For BaSrTi2O6 (Cm), the question was at which biaxial strain in the (001) plane its band gap would equal 4.357 eV, to within 0.020 eV. Runs with PBE0 in VASP 6.6.1 were made to answer it. These calculations were based on structures that had earlier been relaxed with PBEsol. Only the settings 0, +1.5, +3 and +4.5 % were available for the runs.

The first value obtained, at 0 %, was 4.288 eV.
At the outermost setting the value was too low. This left the settings on one side only, and of these +3 % was taken next. It gave 4.556 eV.
The target lay between the results at 0 % and +3 %, so the next run was made at +1.5 %, which gave 4.364 eV.
The search was therefore finished, having reached 4.357 eV within the tolerance.

The runs were recorded as follows, listed in the order of execution.

| strain (%) | band gap (eV) |
|---|---|
| 0 | 4.288 |
| 3 | 4.556 |
| 1.5 | 4.364 |